## Finding the pressure that gives W (bcc) a chosen Drude plasma energy

At which pressure does the Drude plasma energy of W (bcc) reach 7.605 eV, to within 0.030 eV? Calculations with PBE in FLEUR are used to find out. Calculations can be run only at the following settings: 0, 5, 10 and 20 GPa.

Starting at 0 GPa, we obtain 7.462 eV. With the first run already at an end of the range and its value too low, there was just one direction left to go. Moving that way to 5 GPa gave 7.622 eV. This is within the tolerance of the target, and the search is complete. If we interpolate between the runs, the value of exactly 7.605 eV corresponds to about 4.47 GPa.